The goal is the biaxial strain in the (0001) plane that brings the density of Sr2NCl (R-3m) to 4.128 g/cm³, within 0.010 g/cm³. We calculate with PBEsol in VASP. A run is possible at -2, -1, 0, +1 and +2 %, and at no setting in between or beyond.

Starting at 0 %, the calculation gives 4.155 g/cm³.

So far the result is too high. Because stretching a crystal usually lowers its density, the next run uses +2 % and obtains 4.045 g/cm³.

The runs at 0 % and +2 % enclose the target. A run at +1 %, between the two, yields 4.099 g/cm³.

Between 0 % and +1 % the result passes the target of 4.128 g/cm³, but both values stay outside the tolerance and no further setting is available. The best result is 4.155 g/cm³, at 0 %. A straight line through the two results reaches the target at about +0.5 %.